This search covers 10 crystals of space group Imm2 that contain arsenic. The aim is a band gap of 0.521 eV, within 0.060 eV, calculated with LDA in CP2K, one crystal after another. The table lists the volume per atom of every candidate, taken from earlier calculations.

\begin{tabular}{lr}
\hline
candidate & volume per atom (Å³) \\
\hline
Al2GaIn2As5 & 24.248 \\
AlIn2As2N & 20.624 \\
Al5SbAs2P2 & 22.452 \\
AlGa2In2As5 & 24.301 \\
GaIn2SbAs2 & 27.622 \\
In3BiAsP & 29.392 \\
Al2GaAs2P & 21.451 \\
Al4GaAs5 & 22.304 \\
Al3AsP2 & 20.743 \\
In5As3P2 & 26.509 \\
\hline
\end{tabular}

For crystals of space group Imm2 that contain arsenic, earlier results link a larger volume per atom to a smaller band gap in most cases. That guides which candidate comes next.

The calculation for AlGa2In2As5, our first pick, gives 0.196 eV. That is too low, so we move to a crystal with a smaller volume per atom: Al5SbAs2P2, at 22.452 Å³. It gives 0.962 eV. The linear estimate from the last two results points to a volume per atom near 23.517 Å³. The closest remaining candidate is Al2GaIn2As5, at 24.248 Å³. Result: 0.546 eV. The result meets the target of 0.521 eV, so this crystal is the answer.